This search asks which strain along [11-20] under uniaxial stress gives YHSe (P-6m2) a density of 5.555 g/cm³, to within 0.004 g/cm³. Each step is an r2SCAN calculation in VASP. We can compute the crystal only at 0, +0.8, +1.6 and +2.4 %.

Starting at +2.4 %, we get 5.528 g/cm³. So far the result is too low, and physics points the way: stretching a crystal usually lowers its density. The search therefore tries +0.8 % and obtains 5.582 g/cm³. Fitting a straight line to the last two runs, we expect the target at about +1.60 %. The run at +1.6 %, the nearest setting, returns 5.555 g/cm³. That is within the tolerance, so the search stops here.